## Reaching a target density in Ru2SiGe (P2_1) by adjusting the pressure

For Ru2SiGe (P2_1), the aim is a density of 9.50 g/cm³, within 0.01 g/cm³. The pressure is varied, and each setting is calculated with PBEsol in VASP 6.6.1. No settings other than 0, 1.5, 3 and 4.5 GPa can be run.

The initial run is made at 0 GPa and gives 9.31 g/cm³. The value so far is too low. It is known that pressure raises the density. The next run therefore uses 3 GPa, which gives 9.44 g/cm³. Drawing a straight line through the two latest points places the target near 4.4 GPa. The run is made at 4.5 GPa, the nearest available setting, and gives 9.50 g/cm³. The target is reached at 4.5 GPa, where the value is 9.50 g/cm³. Altogether three runs were made.